### Picking one of the crystals of two elements by its maximum zone-centre phonon frequency without LO shift

The search runs over 11 crystals of two elements. The target maximum zone-centre phonon frequency without LO shift is 475.1 cm⁻¹, within 10.0 cm⁻¹. One candidate at a time gets an r2SCAN calculation in the unnamed plane-wave code.

The table below lists the mean nearest-neighbour distance for each candidate. These values come from earlier calculations.

```
candidate,structure,mean nearest-neighbour distance (Å)
Y2S3,P-3m1,2.725
Y2C,R-3m,2.486
OsRe3,Pm-3n,2.524
Sn5C3,P-43m,2.331
PtS,P4_2/mmc,2.321
RhRu,R-3m,2.672
VPt,CsCl type,2.696
TaW2,Fmmm,2.735
CrNi4,I4/m,2.438
Ge7Sn,Pmm2,2.481
ZrAg,P4/nmm,2.908
```

Earlier results for crystals of two elements show a trend. Those with a larger mean nearest-neighbour distance mostly have a lower maximum zone-centre phonon frequency without LO shift. We use this to guide the choice.

Take TaW2 first. It gives 194.6 cm⁻¹. That is too low. So we want a crystal whose mean nearest-neighbour distance is smaller. We take Sn5C3, with a mean nearest-neighbour distance of 2.331 Å. It gives 480.1 cm⁻¹. That is close enough to the target. This crystal is the one, and it took two runs to find.